Which of 14 crystals that contain copper has a minimum direct gap of 1.738 eV, within 0.070 eV? We calculate the minimum direct gap one candidate at a time with PBEsol in GPAW 26.7.0. All crystal structures had been relaxed with PBE prior to these calculations. Each candidate's mean atomic mass is available beforehand:

```
candidate	structure	mean atomic mass (u)
Li2TiCu2S4	I-42m	35
NaLi2HfCuSe4	P-42m	66
KVCu2Se4	Ama2	67
AlGa3Cu4O8	P-3m1	39
CuBiSCl2	Cmcm	75
BaCu2Se2	I4/mmm	84
HfCu4S4	I-42m	62
InCu7O4	C2/m	52
NbCuWO6	R3	48
CuBS2	I-42d	35
NaSc2CuO4	C2/m	30
AlInCu2S4	P-3m1	50
LiCuO	I4/mmm	29
Cu2HgI4	I-42m	119
```

The choice is guided by earlier results for crystals that contain copper: those with a higher mean atomic mass mostly have a smaller minimum direct gap.

For AlInCu2S4, the first candidate, the minimum direct gap is 1.464 eV. To raise the result, the next candidate has a lower mean atomic mass: Li2TiCu2S4 at 35 u, yielding 1.510 eV. This is too low, so a crystal with a lower mean atomic mass follows: LiCuO (29 u), giving 1.713 eV. This crystal is the one sought, and the search ends.